To find a crystal among 15 crystals that contain niobium whose mean nearest-neighbour distance equals 2.23 Å within 0.02 Å, we calculated the mean nearest-neighbour distance candidate by candidate using MACE-MPA-0 in MACE. The table below gives the known mean atomic mass for every candidate.

```json
[
  {"candidate": "ZrNbPb2O6", "structure": "P4/m", "mean atomic mass (u)": 69.45},
  {"candidate": "NbW2CN2", "structure": "Pm", "mean atomic mass (u)": 83.44},
  {"candidate": "TaNb3CO3", "structure": "R3m", "mean atomic mass (u)": 64.96},
  {"candidate": "SrCa3Nb2O9", "structure": "P-3m1", "mean atomic mass (u)": 35.84},
  {"candidate": "NbSi7C8", "structure": "P3m1", "mean atomic mass (u)": 24.10},
  {"candidate": "NbCd3", "structure": "Cu3Au type", "mean atomic mass (u)": 107.53},
  {"candidate": "TaNbCN", "structure": "P-6", "mean atomic mass (u)": 74.97},
  {"candidate": "HfTiTa4Nb4C10", "structure": "P2/m", "mean atomic mass (u)": 72.09},
  {"candidate": "Ti2NbVO8", "structure": "Cmm2", "mean atomic mass (u)": 30.63},
  {"candidate": "CsLiNb2S6", "structure": "R32", "mean atomic mass (u)": 51.80},
  {"candidate": "Ti2NbMoN4", "structure": "P4/mmm", "mean atomic mass (u)": 42.58},
  {"candidate": "Nb2GaC", "structure": "P6_3/mmc", "mean atomic mass (u)": 66.89},
  {"candidate": "YScNb2O8", "structure": "I-4", "mean atomic mass (u)": 37.31},
  {"candidate": "TiNbO4", "structure": "Cmmm", "mean atomic mass (u)": 34.13},
  {"candidate": "TaNb2N5", "structure": "Cmc2_1", "mean atomic mass (u)": 54.60}
]
```

The choice of candidates was guided by earlier results for crystals that contain niobium, in which a higher mean atomic mass mostly goes together with a larger mean nearest-neighbour distance.

1. The search started with ZrNbPb2O6, whose mean nearest-neighbour distance comes out as 2.20 Å.
2. The value falls short of the target, and we therefore selected HfTiTa4Nb4C10, whose mean atomic mass of 72.09 u is higher. Its calculation gives 2.23 Å.

This candidate is accordingly the crystal in question, which brought the search to an end.